Finding the biaxial strain in the (001) plane that gives TiO2 (I4_1/amd) a chosen density

At which biaxial strain in the (001) plane does the density of TiO2 (I4_1/amd) come to 3.78 g/cm³, within 0.01 g/cm³? Calculations with rigid-ion Morse in LAMMPS answer this. Runs are available only at the following settings: -3, -1.5, 0, +1.5 and +3 %.

Starting at 0 %, the calculation gives 3.87 g/cm³. Going to +1.5 % is the natural next step, because the value is too high and stretching a crystal usually lowers its density. The run at +1.5 % gives 3.83 g/cm³. From a straight line through the two latest results, the target should be reached at roughly +3.4 %. At +3 %, the nearest setting available, the result is 3.78 g/cm³. The result lies within the tolerance, and the search is finished.

For reference, here are all the runs described above, in the order they were carried out.

| strain (%) | density (g/cm³) |
|---|---|
| 0 | 3.87 |
| 1.5 | 3.83 |
| 3 | 3.78 |